The question is which of 11 crystals of space group P-1 reaches a band gap of 3.43 eV within 0.20 eV. Calculations with r2SCAN in GPAW 26.7.0 address one candidate at a time. The mean atomic mass of each candidate is already known:

\begin{tabular}{lr}
\hline
candidate & mean atomic mass (u) \\
\hline
Mg4Zn2CoNiF16 & 27.07 \\
Na5H7Se4O18 & 21.35 \\
Mg6ZnCdS8 & 36.26 \\
CuIr & 127.88 \\
BaFe2P2O8 & 33.77 \\
ZrTiSi4 & 41.91 \\
Hf2NbVN4 & 69.61 \\
Zn2PHO5 & 26.97 \\
Zr7As4O8 & 56.12 \\
Ba2Sr2Zr3HfO12 & 54.70 \\
TaVO5 & 44.56 \\
\hline
\end{tabular}

Among crystals of space group P-1, a higher mean atomic mass mostly goes with a smaller band gap, according to earlier results. The search uses this.

First candidate: ZrTiSi4. Its band gap is 0.00 eV. Below target. Zn2PHO5, whose mean atomic mass is lower at 26.97 u, gives 4.02 eV. Linear estimate: target at mean atomic mass ≈ 29.16 u. The closest remaining candidate, Mg4Zn2CoNiF16 at 27.07 u, gives 2.04 eV. No remaining candidate has a mean atomic mass between 26.97 u and 27.07 u, the range implied by the results so far and by the search rule. The search therefore ends without a match. Closest value: 4.02 eV, for Zn2PHO5.